Screening cadmium-doped crystals for a given substitution energy

This search runs through 10 cadmium-doped crystals one at a time, calculating the substitution energy with PBEsol in VASP, until one gives 3.97 eV within 0.09 eV. Known values of the distance to the site's neighbours, from previous calculations, for all candidates:

```
candidate   crystal structure                      defect  mean distance to neighbours (Å)
AlGa2In3N6               P3m1  Cd-doped, cell of 36 atoms                             2.18
AlGaInN3                 P3m1  Cd-doped, cell of 36 atoms                             2.18
RuBiO3                    R3c  Cd-doped, cell of 30 atoms                             2.50
LuAl3                P6_3/mmc  Cd-doped, cell of 24 atoms                             2.97
Zn2TeSe                  P3m1  Cd-doped, cell of 36 atoms                             2.69
Li3Mg3Ag2                Amm2  Cd-doped, cell of 32 atoms                             2.95
InGaZnO4                  R3m  Cd-doped, cell of 28 atoms                             2.14
In3Bi3S8                 R-3m  Cd-doped, cell of 28 atoms                             2.73
Cu2AgSn                 P-6m2  Cd-doped, cell of 32 atoms                             2.69
Al3InSb3As                R3m  Cd-doped, cell of 32 atoms                             2.73
```

Among cadmium-doped crystals, a larger distance to the site's neighbours has mostly gone with a lower substitution energy in earlier results. The search uses this as a guide.

1. The search starts with Cd-doped AlGa2In3N6, which gives 2.16 eV.
2. The value is too low. The candidate Cd-doped InGaZnO4 has a smaller distance to the site's neighbours, 2.14 Å, and its result is 3.94 eV.

With 3.94 eV, Cd-doped InGaZnO4 meets the target. The search ends after two runs.